Searching crystals of space group P3m1 that contain sulfur for a chosen band gap

Here we have 11 crystals of space group P3m1 that contain sulfur. We want one whose band gap is 0.27 eV, give or take 0.06 eV. The runs use LDA in GPAW, one candidate at a time. The table gives the known mean atomic mass of each candidate.

| candidate | mean atomic mass (u) |
|---|---|
| Hg4SeS3 | 122 |
| MgSnPbS3 | 74 |
| Zn4TeSeS2 | 67 |
| Mg3ZnS4 | 33 |
| TaSn4SeS9 | 68 |
| PtSnSe2S2 | 89 |
| Zn8SeS7 | 52 |
| Mg6Te2SeS3 | 48 |
| Zn3HgSeS3 | 71 |
| Mg4TeSeS2 | 46 |
| Mg5CdTe3S3 | 59 |

Among crystals of space group P3m1 that contain sulfur, a higher mean atomic mass mostly goes with a smaller band gap. Earlier results show this. It guides our choice.

We begin with Mg3ZnS4 and obtain 2.66 eV. Too high. We need a higher mean atomic mass, so we take PtSnSe2S2 (89 u). It gives 0.00 eV. The straight line through the last two results reaches the target at a mean atomic mass of about 83 u, and MgSnPbS3 (74 u) is closest among those left. It gives 0.00 eV. The value is below the target. Next comes Zn4TeSeS2, whose mean atomic mass is lower at 67 u. The result is 0.35 eV. A linear estimate through the two most recent results gives a mean atomic mass of about 69 u. Of the candidates still available, TaSn4SeS9 lies nearest at 68 u, and its result is 0.00 eV. The search ends here without a match. From the results so far and the rule behind the search, the wanted crystal should have a mean atomic mass between 67 u and 68 u. No untried candidate falls in that range. The closest result was that of Zn4TeSeS2, at 0.35 eV.